### Screening crystals of two elements by bulk modulus

Which of 12 crystals of two elements has a bulk modulus of 120 GPa, within 10 GPa? Candidates are calculated one by one with PBE in VASP.

Earlier calculations supply mean nearest-neighbour distance for all candidates, listed below.

| candidate | structure | mean nearest-neighbour distance (Å) |
|---|---|---|
| WMo | Cmmm | 2.742 |
| TaN | rock salt | 2.210 |
| RbF | rock salt | 2.871 |
| PtSi | CsCl type | 2.665 |
| Al5Ni | P4/mmm | 2.665 |
| CrSi2 | I4/mmm | 2.470 |
| PtW3 | Cu3Au type | 2.821 |
| NaI | zinc blende | 3.099 |
| CaPd5 | P6/mmm | 2.754 |
| GeO2 | P4_2/mnm | 1.901 |
| SrSi2 | CdI2 type | 2.681 |
| NiPd | P-3m1 | 2.535 |

For crystals of two elements, a larger mean nearest-neighbour distance has mostly gone with a lower bulk modulus in earlier results. That trend steers the selection.

First candidate: RbF. Bulk modulus: 25 GPa. This lies below the target. A crystal with a smaller mean nearest-neighbour distance is tried next: PtSi, at 2.665 Å. The result is 185 GPa. Line through the last two results: mean nearest-neighbour distance ≈ 2.749 Å. Nearest candidate left is CaPd5 at 2.754 Å. It gives 116 GPa. Match found after three runs: this is the crystal that was sought.